**Candidates among crystals that contain niobium for a set volume per atom**

The search covers 10 crystals that contain niobium. The goal is a volume per atom within 0.20 Å³ of 9.69 Å³, computed with PET-MAD-S 1.6 in UPET for one candidate after another. Known values of mean atomic mass for all candidates:

| candidate | structure | mean atomic mass (u) |
|---|---|---|
| HfNbV4 | R-3m | 79 |
| K2TaNbO6 | Imm2 | 45 |
| HfTaNb2N4 | P-6m2 | 75 |
| TiNb2CN2 | Imm2 | 46 |
| NbVN2 | Pmm2 | 43 |
| Nb5N6 | P6_3/mcm | 50 |
| Zr4HfNb2N7 | C2/m | 59 |
| NbAl2Ru3 | P-3m1 | 75 |
| TaNbV2Si4 | Pmmm | 61 |
| NbMo | Imma | 94 |

The choice follows a trend from earlier results for crystals that contain niobium: where the mean atomic mass is higher, the volume per atom is mostly larger as well. The search starts with K2TaNbO6, which yields 12.94 Å³. The value is too high. Moving to a lower mean atomic mass, we take NbVN2, whose mean atomic mass is 43 u, and obtain 9.78 Å³. This crystal is the match, and the search concludes.